## Finding the biaxial strain in the (111) plane that gives CuI (zinc blende) a target density

For CuI (zinc blende), we look for the biaxial strain in the (111) plane that gives a density of 5.79 g/cm³ within 0.01 g/cm³, using PBE calculations in Quantum ESPRESSO. The setup permits runs at -2, -1, 0, +1 and +2 %. No intermediate or further settings enter the calculation.

Starting at 0 %, we find 5.65 g/cm³. The current value is too low. Since stretching a crystal usually lowers its density, the search moves to -1 %, which gives 5.72 g/cm³. The last two runs define a line that meets the target at roughly -2.0 %. We take the nearest setting, -2 %, and get 5.79 g/cm³. With this result inside the tolerance around the target of 5.79 g/cm³, the search concludes after three runs.

All runs from this protocol appear below, in the order we carry them out.

| strain (%) | density (g/cm³) |
|---|---|
| 0 | 5.65 |
| -1 | 5.72 |
| -2 | 5.79 |